We want to find the share of As replaced by P at which GaAlAs2 (Cm) has a lattice parameter b of 11.813 Å, give or take 0.020 Å. To find it, we run r2SCAN in VASP. We can only run the calculation at a fixed set of settings, namely 0, 33.3, 50, 83.3 and 100 %.

We start at 33.3 % and get 11.878 Å. That's over the target, and a single run doesn't show the direction. So we try 50 %, and that gives 11.803 Å. Since this is within the tolerance of the target value, there is no need for another run.